Which of 14 crystals of space group Cm that contain phosphorus has a density of 3.351 g/cm³, within 0.080 g/cm³? The density is calculated with GFN1-xTB in tblite 0.8.0 for one candidate at a time.

Each candidate's mean atomic mass is known beforehand and appears in the table below.

| candidate | mean atomic mass (u) |
|---|---|
| In7As2P3N2 | 76.8 |
| AlGa3In2As3P3 | 65.3 |
| Al4In4P7N | 49.9 |
| Al3InAs3P | 56.4 |
| B8PN7 | 13.5 |
| Ga2AsP | 61.3 |
| AlGa2In2P5 | 55.1 |
| AlGa4SbAs3P | 68.3 |
| AlB3P4 | 22.9 |
| AlB4P5 | 22.5 |
| Al3As2P | 43.6 |
| GaB4P5 | 26.8 |
| Al2Ga2InAsP4 | 50.7 |
| B6P5N | 19.5 |

Since earlier results for crystals of space group Cm that contain phosphorus show a higher mean atomic mass mostly going with a higher density, the candidates are chosen accordingly.

To begin with, AlGa3In2As3P3 is calculated and yields 4.608 g/cm³. Too high a result calls for a lower mean atomic mass, and GaB4P5, with 26.8 u, gives 3.212 g/cm³. That is too low, so a crystal with a higher mean atomic mass comes next: Al3As2P, whose mean atomic mass is 43.6 u. It gives 3.371 g/cm³. The target of 3.351 g/cm³ is met by Al3As2P, which gives 3.371 g/cm³.